## Finding the right strain along [001] under uniaxial stress for a target density of W5Mo2C7 (Cm)

For W5Mo2C7 (Cm), which strain along [001] under uniaxial stress brings the density to 13.23 g/cm³, give or take 0.01 g/cm³? We find out by running PBE in the unnamed plane-wave code. Only the settings 0, +1.2, +2.4 and +3.6 % can actually be computed here.

The first run, at 0 %, gives 13.51 g/cm³. So far the result is too high. We know that stretching a crystal usually lowers its density. That points us to +1.2 %, and this run gives 13.42 g/cm³. A straight line through the last two runs reaches the target at about +3.7 %. The nearest available setting is +3.6 %, and it gives 13.23 g/cm³. That is within the tolerance, so the search ends here after three runs.